**Strain along [11-20] under uniaxial stress needed for a target mean nearest-neighbour distance in AgBiS2 (R-3m)**

Goal: find the strain along [11-20] under uniaxial stress at which AgBiS2 (R-3m) has a mean nearest-neighbour distance of 2.6962 Å, within 0.0020 Å. We use PBEsol calculations in VASP 6.6.1. The data set covers 0, +1.2, +2.4 and +3.6 % and no other settings.

The search begins at 0 %, with a result of 2.7444 Å. The first result, from an end setting, was too high. Settings on one side are all that is left. We try +2.4 % next. The result is 2.7138 Å. A linear estimate from the last two runs gives about +3.8 %. We run at the nearest setting, +3.6 %, and get 2.6964 Å. That is within the tolerance. In total the search took three runs.